In this search, the setting that changes is the pressure, and the goal is a lattice parameter a of 6.15 Å for TiNiGe (Pnma), within 0.01 Å. All runs use r2SCAN in VASP 6.6.1. It helps to keep in mind that the calculations cover just 0, 3, 6 and 9 GPa, and nothing beyond these settings.

We begin at 0 GPa, which gives 6.23 Å.

With the current result too high, physics offers a clear hint: pressure usually shortens the lattice parameters. Following that hint, the search moves to 3 GPa, which gives 6.19 Å.

Drawing a straight line through the two most recent results points to about 6.0 GPa. We take the closest setting, 6 GPa, and get 6.15 Å.

This run, at 6 GPa, gives 6.15 Å and meets the target. In all, three runs were needed.

For reference, all the runs mentioned so far are collected here in the order they were made.

```
pressure (GPa)  a (Å)
0                6.23
3                6.19
6                6.15
```